Search for a target effective hole mass among crystals of space group Cm

This search aims to identify, among 14 crystals of space group Cm, one whose effective hole mass equals 0.65 mₑ within 0.03 mₑ. The effective hole mass of each candidate is computed individually with PBE in VASP. The band gap of each candidate is known from earlier calculations and is listed below.

```
candidate   band gap (eV)
Al5InAs2P4           1.10
AlInSbP              0.41
Al4SbAs3             0.96
Sc5GaN6              1.02
WMoPb4O10            3.04
Cd5Te3Se2            0.39
ScInN2               1.45
GaInBN3              1.24
Mg3Hg3Se5S           0.32
Zn5CdO6              0.43
Al2In3AsP4           1.07
Sc4AlInSb6           0.89
Al2In3BP6            0.56
CuAg2TeS3I           0.73
```

Earlier results for crystals of space group Cm show that those with a larger band gap mostly have a larger effective hole mass. This guides the choice of candidates.

The first calculation concerns Al5InAs2P4. Its effective hole mass comes out at 0.28 mₑ. This is below the target, so a crystal with a larger band gap is taken next. The choice is ScInN2, whose band gap is 1.45 eV, and it gives 0.67 mₑ. This satisfies the tolerance, so the crystal is the one sought. The search required two runs in total.